Which strain along [001] under uniaxial stress yields a band gap of 7.481 eV (within 0.005 eV) for SiO2 (Fddd)? We answer with HSE06@PBE calculations in GPAW. We take the crystal structures from an earlier relaxation with PBEsol. Only 0, +1.2, +2.4 and +3.6 % are available as settings for the runs.

The search begins at +1.2 %, which gives 7.512 eV. The value is too high. A single run cannot show the direction, so a second run at 0 % follows and gives 7.535 eV. The linear estimate from the last two runs points to about +2.8 %. We run at +2.4 %, the closest available setting, and obtain 7.478 eV. We accept this result, since it falls within the tolerance around the target 7.481 eV. The search ends after three runs.